# A search of crystals that contain aluminium for a given band gap

The question to be answered is which of 12 crystals that contain aluminium has a band gap of 4.787 eV, within 0.200 eV. The band gap is calculated for one candidate at a time with PBE0@PBE in GPAW. The calculations were performed on structures previously relaxed with PBEsol.

For all candidates, the mean atomic mass is known in advance. The values are as follows.

| candidate | mean atomic mass (u) |
|---|---|
| Al2GaF9 (P4/mmm) | 24.56 |
| AlHO2 (Pnma) | 15.00 |
| AlGaIn2Se6 (P1) | 80.02 |
| AlP (wurtzite) | 28.98 |
| Ba2AlSbO6 (Fm-3m) | 51.94 |
| Al2GaBSb2As2 (Cm) | 65.98 |
| Sr4Al6O13 (I-43m) | 31.32 |
| Al2GaIn3As3P3 (Cm) | 65.49 |
| Li4TaAlO6 (Amm2) | 27.64 |
| Li2AlInSe4 (I-4) | 58.95 |
| AlInO3 (R3) | 37.96 |
| AlGa2BN4 (P-42m) | 29.16 |

Earlier results for crystals that contain aluminium show that those with a higher mean atomic mass mostly have a smaller band gap. This is used to guide the choice of the next candidate.

The search is begun with Al2GaIn3As3P3, for which 2.445 eV is obtained.

The value lies below the target. A candidate with a lower mean atomic mass is therefore needed, and AlInO3, with 37.96 u, is calculated, giving 4.784 eV.

This result is within the tolerance of the target, so the search among the crystals is complete.